**Search among films with (010) faces for a specified electron affinity**

Which of 16 films with (010) faces has an electron affinity of 4.3 eV, within 0.1 eV? To answer this, candidates are calculated one after another using PBEsol in GPAW 26.7.0. The candidates and their band gap, as obtained in earlier calculations, are tabulated below.

| candidate | crystal structure | film | band gap (eV) |
|---|---|---|---|
| GaAlAs2(010) | Pmc2_1 | 6.9 Å | 1.3 |
| Al2CdSnSb4(010) | Cm | 4.5 Å | 0.9 |
| AlGa3SbAs3(010) | Cm | 4.1 Å | 1.5 |
| KY2AgO4(010) | C2/m | 6.8 Å | 2.6 |
| Al2In3SbAs4(010) | Cm | 8.5 Å | 1.0 |
| Sr2Ca2H7F(010) | – | 14 Å, F at the surface | 2.7 |
| Rb2S(010) | Pnma | 7.6 Å | 1.4 |
| Al2GaSb3(010) | Cm | 19.6 Å | 0.5 |
| TiSiN2O(010) | Cc | 11.6 Å | 1.9 |
| Ge2BiSbTe5(010) | Cm | 6.0 Å | 0.6 |
| Al2AsP(010) | Pmc2_1 | 13.6 Å | 1.3 |
| GaIn3Sb2As2(010) | Cm | 4.4 Å | 1.2 |
| AlIn2As3(010) | Imm2 | 6.3 Å | 0.4 |
| SiGe4Sn(010) | Imm2 | 6.2 Å, H-capped | 1.0 |
| ZrTiO4(010) | P2_1/m | 5.8 Å | 4.1 |
| Ga5InAs6(010) | Cm | 12.2 Å | 0.8 |

Previous results show a tendency, within films with (010) faces, for a larger band gap to go with a smaller electron affinity. This informs the order in which candidates are examined.

1. Starting with ZrTiO4(010) gives an electron affinity of 3.5 eV.
2. This is too low, so a crystal with a smaller band gap comes next: Sr2Ca2H7F(010), whose band gap is 2.7 eV. It gives 1.1 eV.
3. Contrary to expectation, Sr2Ca2H7F(010) takes the value further from the target, which shows that the band gap does not determine everything. The search goes on. Since the result is below the target, AlIn2As3(010) is chosen next for its smaller band gap of 0.4 eV. Its result is 4.6 eV.
4. A straight line through the two most recent results gives an estimated band gap of 0.6 eV for the target. Ge2BiSbTe5(010), whose band gap of 0.6 eV is the nearest available, gives 3.9 eV.
5. The value falls short of the target, so the next candidate should have a smaller band gap. Al2GaSb3(010), at 0.5 eV, gives 4.2 eV.

With this the search is complete after five runs: this is the crystal required.